## Which strain along [111] under uniaxial stress gives Ba2ZrSnO6 (Fm-3m) the wanted density

The task is to find the strain along [111] under uniaxial stress that gives Ba2ZrSnO6 (Fm-3m) a density of 6.689 g/cm³ within 0.005 g/cm³. Each run is a PET-OMAD-S calculation in UPET. Runs are restricted to the following settings: -1.5, -0.75, 0, +0.75 and +1.5 %.

The first run, at 0 %, gives 6.739 g/cm³. So far the value is too high. The next setting follows from the fact that stretching a crystal usually lowers its density, which points to +1.5 %. Its result is 6.691 g/cm³. That result is within the tolerance of the target, which ends the search.